Identification of a crystal with a target elastic constant C11 among crystals of space group R-3m

A crystal with an elastic constant C11 of 186.6 GPa, within 10.0 GPa, was searched for among 15 crystals of space group R-3m. To this end, the elastic constant C11 was computed with UPET 0.3.1, using PET-OMat-S, for one candidate at a time.

Earlier calculations provide the mean nearest-neighbour distance for every candidate. These values are given below.

```json
[
  {"candidate": "TaAgN2", "mean nearest-neighbour distance (Å)": 2.1079},
  {"candidate": "Be2AlGaIr4", "mean nearest-neighbour distance (Å)": 2.5073},
  {"candidate": "In2Pd3", "mean nearest-neighbour distance (Å)": 2.7372},
  {"candidate": "Sc2SeS", "mean nearest-neighbour distance (Å)": 2.6257},
  {"candidate": "NiRu3Si8", "mean nearest-neighbour distance (Å)": 2.4180},
  {"candidate": "MnNiTe2", "mean nearest-neighbour distance (Å)": 2.7261},
  {"candidate": "CdPb3Se2S2", "mean nearest-neighbour distance (Å)": 2.9659},
  {"candidate": "CdSnS2", "mean nearest-neighbour distance (Å)": 2.8128},
  {"candidate": "MnCo3", "mean nearest-neighbour distance (Å)": 2.4502},
  {"candidate": "Ag3Au3Sn2", "mean nearest-neighbour distance (Å)": 2.8858},
  {"candidate": "Sc6InN7", "mean nearest-neighbour distance (Å)": 2.2643},
  {"candidate": "Ti4MoN5", "mean nearest-neighbour distance (Å)": 2.1246},
  {"candidate": "Zr2PN", "mean nearest-neighbour distance (Å)": 2.4107},
  {"candidate": "MgAl4", "mean nearest-neighbour distance (Å)": 2.8461},
  {"candidate": "Zr5Si2C3", "mean nearest-neighbour distance (Å)": 2.4132}
]
```

For crystals of space group R-3m, earlier results indicate that the elastic constant C11 is mostly lower when the mean nearest-neighbour distance is larger. This relation was applied in selecting the candidates.

For Ag3Au3Sn2, the first candidate, the elastic constant C11 was calculated as 93.0 GPa. This result is too low, so a crystal with a smaller mean nearest-neighbour distance was chosen next: In2Pd3, whose mean nearest-neighbour distance is 2.7372 Å. It gave 179.6 GPa. Agreement within the tolerance was thereby obtained, and the search among the crystals was ended after two runs.